# The volume per atom of Ge3Sn2Se4S (Cm) as a function of the biaxial strain in the (001) plane

We want to find the biaxial strain in the (001) plane at which the volume per atom of Ge3Sn2Se4S (Cm) reaches 25.086 Å³, within 0.030 Å³. To answer this, we run r2SCAN calculations in VASP. We are restricted here to a fixed set of settings, namely -1, -0.5, 0, +0.5 and +1 %.

A first run at −1 % gives a value of 24.661 Å³. The result is too low. Physics helps with the next choice here: stretching a crystal usually gives it more volume. Following this, we move to −0.5 %, which gives 24.811 Å³. Fitting a straight line to the last two points, we expect the target at roughly +0.42 %. The closest available choice, +0.5 %, yields 25.090 Å³. With this, the target of 25.086 Å³ is met within the tolerance, and we stop.

The table below lists all the runs described above, in the order in which they were carried out.

| strain (%) | volume per atom (Å³) |
|---|---|
| −1 | 24.661 |
| −0.5 | 24.811 |
| 0.5 | 25.090 |